This search looks for the strain along [010] under uniaxial stress at which the density of TiTa3Si8 (C222) comes to 7.94 g/cm³, to within 0.01 g/cm³. WC calculations, run in SIESTA. We can compute at -2.4, -1.2, 0, +1.2 and +2.4 %, and at no setting in between.

The starting run, at −2.4 %, yields 7.97 g/cm³. As stretching a crystal usually lowers its density, a value that is too high calls for a step toward −1.2 %. That run gives 7.94 g/cm³. The target is met within tolerance after two runs. No further runs.